Goal: a band gap of 1.48 eV for ZrHfSe4 (single layer), within 0.03 eV, by adjusting the share of Se replaced by S. All runs use HSE06@PBE in GPAW. The crystal structures used here had been relaxed beforehand with PBEsol. The available settings are 0, 37.5, 62.5, 75 and 100 %. I cannot run the calculation at any other value.

The run at 62.5 % comes first and gives 1.56 eV. The value is above the target. With a single run I cannot tell which direction lowers it, so I try 37.5 % next and get 1.41 eV. This search found no setting within the tolerance. The target, 1.48 eV, lies between the results of the neighbours 37.5 % and 62.5 %. I keep 37.5 % as the closest, with 1.41 eV, and a linear estimate between the two gives about 49 %.